Finding the pressure that gives CdTe (wurtzite) a desired density

Calculations with rev-vdW-DF2 in CP2K are used to determine the pressure at which CdTe (wurtzite) reaches a density of 6.07 g/cm³, allowing a deviation of 0.04 g/cm³. Calculations are available only at 0, 1.5, 3, 4.5 and 6 GPa, so the answer can be given only in terms of these settings.

Starting at 0 GPa, the first run returns 5.50 g/cm³.

It is established that pressure raises the density. As the value found up to this point is too low, the search continued at 1.5 GPa, where the calculation gave 5.71 g/cm³.

A linear estimate based on the last two runs puts the target near 4.1 GPa. Since the closest setting available is 4.5 GPa, the run is made there, with a result of 6.06 g/cm³.

No further calculation is required, as this result already lies within the tolerance.